The target is a lattice parameter c of 7.6542 Å for MoTeO6 (P4/mmm), within 0.0050 Å. To find the pressure that gives it, runs with PET-OMAD-S in UPET 0.3.1 were made. Calculations can only be run at 0, 1.5, 3 and 6 GPa.

The search begins at 0 GPa, which gives 7.7045 Å.
It is known that pressure usually shortens the lattice parameters. As the current value is too high, the next setting is 1.5 GPa, and it gives 7.6799 Å.
According to a straight line through the last two runs, about 3.1 GPa should meet the target. The run at 3 GPa, the closest setting, gives 7.6569 Å.
That is close enough to 7.6542 Å, so the search stops after three runs.

All runs described above are listed below in the order in which they were made.

<table>
<tr><th>pressure (GPa)</th><th>c (Å)</th></tr>
<tr><td>0</td><td>7.7045</td></tr>
<tr><td>1.5</td><td>7.6799</td></tr>
<tr><td>3</td><td>7.6569</td></tr>
</table>